Calculations with MACE-MPA-0+D3(BJ), performed in MACE 0.3.16, were used to establish at which share of Ge replaced by Si the lattice parameter a of GeS2 (P4_2/nmc) came to 3.4876 Å within a tolerance of 0.0060 Å. The calculations were restricted to 0, 25, 50, 75 and 100 %, and no other settings were available.

The initial setting was 100 %, for which 3.3649 Å was obtained.
Since the first run already lay at an end of the range and fell below the target, the remaining choices lay on a single side. The search moved to 50 %, where the result was 3.4218 Å.
The change was in the right direction but insufficient, so the setting was moved on to 0 %, which gave 3.4848 Å.
This met the target of 3.4876 Å within the tolerance, and no further runs were made.